The question here: at what strain along [111] under uniaxial stress does the mean nearest-neighbour distance of Sc3SnB (Pm-3m) reach 2.5064 Å, within 0.0009 Å? We answer it with PET-OMat-S calculations in UPET. Calculations can be done at -2, -1, 0, +1 and +2 % and at no other settings.

The first run, at 0 %, gives 2.5210 Å. So far the result is too high. We know that stretching a crystal usually moves its atoms apart. That points us to -1 %, and this run gives 2.5136 Å.

A linear estimate from the last two points puts the target near -2.0 %, so we run at -2 %, the closest setting, and get 2.5064 Å. That is within the tolerance, so the search ends here after three runs.